We search for the strain along [11-20] under uniaxial stress at which the volume per atom of HfTi3AlN3 (P-6m2) reaches 12.21 Å³ within 0.01 Å³, using PET-OMat-S calculations in UPET 0.3.1. The available settings are limited to -2, -1, 0, +1 and +2 %.

We start at 0 % and obtain 12.08 Å³. The current value is too low. Since stretching a crystal usually gives it more volume, the next run uses +2 % and gives 12.21 Å³. This satisfies the tolerance, and the search concludes.